Setting the mean nearest-neighbour distance of TaNbP2 (Pc) by biaxial strain in the (001) plane

At which biaxial strain in the (001) plane does the mean nearest-neighbour distance of TaNbP2 (Pc) come to 2.5227 Å, within 0.0010 Å? Calculations with PET-OMat-S+D3(BJ) in UPET 0.3.1 answer this. Runs are available only at the following settings: -2, -1, 0, +1 and +2 %.

The search starts at -1 %, which gives 2.5069 Å. Stretching a crystal usually moves its atoms apart. With the value too low, this points to 0 % as the next setting. Result: 2.5126 Å.

The last two runs, joined by a straight line, give an estimate of about +1.8 %. The next run is at +2 %, the nearest setting available, and gives 2.5234 Å. This is within tolerance of the target, and the search ends.